Here we search for the biaxial strain in the (0001) plane that brings the mean nearest-neighbour distance of Ga2O3 (R-3c) to 1.912 Å within 0.002 Å, using PBEsol in VASP. Only -2, -1, 0, +1 and +2 % can be chosen as settings for a run.

The first run, at 0 %, gives 1.932 Å. The current value is too high, and since stretching a crystal usually moves its atoms apart, we choose -1 % for the next run. It yields 1.922 Å. A straight line through the last two runs reaches the target at about -2.0 %. The nearest setting available is -2 %, and it gives 1.912 Å. This matches the target of 1.912 Å within the tolerance, so the search stops after three runs.